Sc3InN4 (R-3m): pressure required for a given mean nearest-neighbour distance

Calculations with PET-OMAD-S in UPET 0.3.1 were used to find at which pressure the mean nearest-neighbour distance of Sc3InN4 (R-3m) came to 2.195 Å, within 0.003 Å. At no setting other than 0, 5, 10, 15 and 20 GPa was a run possible.

The run at 0 GPa came first and gave 2.244 Å. It was known that pressure usually brings the atoms closer together. As the value was too high, 5 GPa was chosen next, and it gave 2.226 Å. From the last two runs, a linear estimate placed the target at roughly 13.6 GPa. The nearest setting available was 15 GPa, which gave 2.194 Å. With this value inside the tolerance, the search was complete after three runs.